Using SIESTA 5.4.2 with PBE, 14 crystals that contain gallium are screened one at a time for a formation energy of -0.76 eV/atom, within 0.07 eV/atom.

From earlier calculations, the volume per atom of each candidate is:

<table>
<tr><th>candidate</th><th>volume per atom (Å³)</th></tr>
<tr><td>ScGaInN3 (P3m1)</td><td>11.57</td></tr>
<tr><td>K3GaO3 (C2/m)</td><td>18.67</td></tr>
<tr><td>GaBi (NiAs type)</td><td>27.55</td></tr>
<tr><td>NaGa2Cd (Heusler)</td><td>21.28</td></tr>
<tr><td>GaInO3 (R32)</td><td>11.85</td></tr>
<tr><td>GaCuSeS (I2_12_12_1)</td><td>21.14</td></tr>
<tr><td>Ga2Cd3O6 (R3m)</td><td>13.87</td></tr>
<tr><td>GaInAsN (P3m1)</td><td>20.12</td></tr>
<tr><td>AlGaIn2Se6 (R3)</td><td>24.56</td></tr>
<tr><td>Ga2B3SbN6 (P3m1)</td><td>9.69</td></tr>
<tr><td>AlGaPN (P-6m2)</td><td>16.12</td></tr>
<tr><td>GaAgSeS (I2_12_12_1)</td><td>24.01</td></tr>
<tr><td>AlGa5InSb7 (R3m)</td><td>31.32</td></tr>
<tr><td>ZnAlGaO4 (R3m)</td><td>10.75</td></tr>
</table>

Among crystals that contain gallium, a larger volume per atom has mostly gone with a higher formation energy in earlier results, and the search uses this as a guide. A first calculation for ZnAlGaO4 returns -2.02 eV/atom. The value is below target. A larger volume per atom should help, so NaGa2Cd (volume per atom 21.28 Å³) was run next and gives -0.05 eV/atom. On a linear estimate, the target corresponds to a volume per atom of about 17.48 Å³. Running K3GaO3, the closest remaining candidate at 18.67 Å³, gives -1.66 eV/atom. Drawing a straight line through the last two points places the target near a volume per atom of 20.13 Å³. GaInAsN (20.12 Å³) is nearest among those left and gives -0.13 eV/atom. Search status: closed without a match. Based on the results so far and the rule guiding the search, the wanted crystal should have a volume per atom between 18.67 Å³ and 20.12 Å³. None of the untried candidates falls in that range. The closest result was that of GaInAsN, at -0.13 eV/atom.